I now ask what biaxial strain in its plane brings the film height of Bi2Sb4Te9 (single layer) to 7.73 Å, allowing a tolerance of 0.02 Å. To find out, I carried out a series of PET-MAD-S 1.6+D3(BJ) calculations in UPET. Calculations are available only at the following settings: -2, -1, 0, +1 and +2 %.

The first run, at 0 %, gives 7.58 Å. That is too low, but from one point alone I cannot tell which direction raises it. I therefore tried +2 % and obtained 7.42 Å. Drawing a straight line through the two most recent points, I expect the target at about -1.9 %. The nearest setting I can use is -2 %, giving 7.74 Å. That is close enough to 7.73 Å, and the search is complete.